At which biaxial strain in the (001) plane does the in-plane stress of SrCaCd4Bi4 (P2/m) come to 1.213 GPa, within 0.200 GPa? We answer this with PBEsol calculations in VASP. Runs are available at -3, -1.5, +1.5 and +3 % and at no other setting.

A first calculation at −1.5 % gives −1.006 GPa. The value so far is too low. Since more stretching needs more tensile stress, the search moves to +3 %, which gives 1.726 GPa.

The linear estimate from the last two runs points to about +2.2 %, so we run at +1.5 %, the closest available setting. It yields 0.904 GPa. Settings +1.5 % and +3 % are neighbours, and their results enclose the target of 1.213 GPa. Neither result lies within the tolerance, so the search stops without a match. The nearest result belongs to +1.5 % (0.904 GPa), and a straight line between the two reaches 1.213 GPa at roughly +2.1 %.